On the pressure required for a chosen lattice parameter c in ScGaCu2O4 (P-3m1)

For ScGaCu2O4 (P-3m1), we seek the pressure that yields a lattice parameter c of 11.572 Å to within 0.005 Å, by means of PBE calculations in GPAW 26.7.0. The settings considered here are limited to 0, 3, 6 and 12 GPa.

A first run is performed at 6 GPa and gives 11.517 Å. The result to date is too low. It is established that pressure usually shortens the lattice parameters, so the search continues with 0 GPa, for which a value of 11.573 Å is obtained. As this matches 11.572 Å within the tolerance, the procedure is complete after two runs.